I look among 12 crystals of space group Pm-3m that contain nitrogen for one with a Debye temperature of 377.3 K, to within 20.0 K. Each candidate is calculated in turn with PBEsol in VASP.

Earlier calculations give the following mean nearest-neighbour distance for the candidates:

```
candidate  mean nearest-neighbour distance (Å)
La3InN                                   2.742
YIn3N4                                   2.357
Ca3BiN                                   2.626
Zr4C3N                                   2.321
Sc3TiN4                                  2.199
Ti4C3N                                   2.135
Hf4C3N                                   2.289
In4CN3                                   2.339
GaFe3N                                   2.020
Sc3GaN                                   2.350
Y3MgN                                    2.610
ZrV3N4                                   2.115
```

In earlier results for crystals of space group Pm-3m that contain nitrogen, mean nearest-neighbour distances and Debye temperatures mostly move in opposite directions, a larger mean nearest-neighbour distance with a lower Debye temperature. That guides which candidate I try.

I start with Zr4C3N: 730.2 K. The result is too high. Next is Ca3BiN, with a mean nearest-neighbour distance of 2.626 Å, which is larger. It gives 367.5 K. That is within tolerance: Ca3BiN gives 367.5 K. Total: two runs.